The target is a minimum direct gap of 0.329 eV for HfC (zinc blende), within 0.005 eV. To find the pressure that gives it, runs with MS2 in GPAW 26.7.0 were made. Only the following settings are available for the runs: 0, 4, 8 and 12 GPa.

The first run, at 0 GPa, gives 0.374 eV. A value that is too high, from a first run at an extreme setting, leaves settings on one side only. Next in line was 4 GPa, which gave 0.332 eV. Since the result falls within the tolerance of the target, the search ends.